To find a maximum zone-centre phonon frequency without LO shift of 125 cm⁻¹ within 20 cm⁻¹ among 14 crystals of space group Pmm2, candidates are calculated one at a time with MACE-MPA-0 in MACE. Values of mean nearest-neighbour distance for all candidates, taken from earlier calculations, are as follows.

```
candidate,mean nearest-neighbour distance (Å)
NbAlPb2O6,2.03
Ag12Sn3Sb,2.99
Zn4Te2SeS,2.49
Ru5Re3,2.68
SrCaSn2O6,2.16
Ca2TiRuO6,2.03
Al4Ni2RhIr,2.51
Hg2Sn2TeSeS2,2.80
AlInSbP,2.53
TaCd2SbAs4,2.60
ZrCu6W,2.58
TiNbW2C4,2.19
In3Ni3Sn2,2.55
Zr4Hf3Pb,3.14
```

Since earlier results for crystals of space group Pmm2 show that a larger mean nearest-neighbour distance mostly goes with a lower maximum zone-centre phonon frequency without LO shift, the choice follows this trend. SrCaSn2O6 comes first and gives 721 cm⁻¹. Being too high, the result calls for a larger mean nearest-neighbour distance. Zr4Hf3Pb, with 3.14 Å, gives 126 cm⁻¹. This is the crystal sought, and the search ends.